Pressure as a handle on the Fermi velocity of CuAgSn (I4mm)

Let's find, for CuAgSn (I4mm), the pressure at which the Fermi velocity is 10.930 ×10⁵ m/s, allowing 0.030 ×10⁵ m/s either way. The calculations are done with r2SCAN in VASP 6.6.1. The runs available to us cover 0, 4, 8 and 16 GPa, and nothing in between.

Starting with 0 GPa, the result is 10.661 ×10⁵ m/s. Look at where we started: an end of the range, and the value was already too low. Only one direction is left, so we go to 4 GPa, which gives 10.846 ×10⁵ m/s. That went the right way but not far enough, so we go on to 8 GPa, which gives 10.936 ×10⁵ m/s. Close enough to 10.930 ×10⁵ m/s, and the search ends after three runs.

Now lining up the runs in the order they were made gives the following table.

| pressure (GPa) | mean Fermi velocity (×10⁵ m/s) |
|---|---|
| 0 | 10.661 |
| 4 | 10.846 |
| 8 | 10.936 |